We search 9 point defects in crystals that contain antimony for one with a defect formation energy of 2.39 eV, within 0.10 eV, and calculate the defect formation energy with PBE in CP2K 2026.2 for one candidate at a time.

Earlier calculations provide the maximum shift of a host atom of each candidate, listed below.

```
candidate   crystal structure                                                       defect  max. shift of a host atom (Å)
ScAlSb2                   R3m  Al-on-Sb antisite (next to 3 Al and 1 Sc), cell of 28 atoms                            0.5
BiSbTe2Se                   –  Te vacancy (next to 2 Bi and 1 Sb), sheet, cell of 19 atoms                            0.2
Al3GaSb2P2              P-4m2                          Al-on-Ga antisite, cell of 32 atoms                            0.0
Al2GaInSb4               P3m1                          In-on-Ga antisite, cell of 32 atoms                            0.2
Sb2TeSeS                    –            Te vacancy (3-fold site), sheet, cell of 19 atoms                            0.4
AlGaInSb3                P3m1         Sb vacancy (next to 3 Al and 1 Ga), cell of 23 atoms                            1.2
PdPtBiSb                 P3m1                                 Sb vacancy, cell of 35 atoms                            0.3
Ga3Sb2As                 Imm2                                 As vacancy, cell of 29 atoms                            0.6
InSb              zinc blende                                 In vacancy, cell of 31 atoms                            0.4
```

Earlier results for point defects in crystals that contain antimony show that those with a larger maximum shift of a host atom mostly have a higher defect formation energy, and this guides the choice.

1. Our first calculation, for the Te vacancy in BiSbTe2Se, yields a defect formation energy of 1.37 eV.
2. The last value lies below the target, so the next candidate needs a larger maximum shift of a host atom. We choose the Al-on-Sb antisite in ScAlSb2 (0.5 Å), which gives 2.43 eV.

This crystal is the one the search looks for, so it ends here.